**Screening crystals of space group C2/m that contain ruthenium for a target density of states near the Fermi level**

The question is which of 10 crystals of space group C2/m that contain ruthenium has a density of states near the Fermi level of 1.219 states/eV per atom, within 0.040 states/eV per atom. The density of states near the Fermi level is calculated with PBEsol in GPAW, one candidate at a time.

The mean atomic mass of each candidate, known in advance, is listed here.

| candidate | mean atomic mass (u) |
|---|---|
| Co2Rh3Ru | 88 |
| AlRuSb2O6 | 47 |
| Rh5Ru | 103 |
| NiRu2 | 87 |
| HfRu3N4 | 67 |
| Ga4Ru3 | 83 |
| Ca2HfRuO6 | 46 |
| Co5Ru | 66 |
| FeNiRu2 | 79 |
| Sr2TaRuO6 | 55 |

Earlier results for crystals of space group C2/m that contain ruthenium show that those with a higher mean atomic mass mostly have a higher density of states near the Fermi level. That is a useful guide when choosing the next candidate.

The first candidate is Ca2HfRuO6, and its density of states near the Fermi level comes out at 0.298 states/eV per atom. We are below the target, so I chose NiRu2, which has a higher mean atomic mass (87 u). The calculation gives 1.202 states/eV per atom. So this crystal is the one, found after two runs.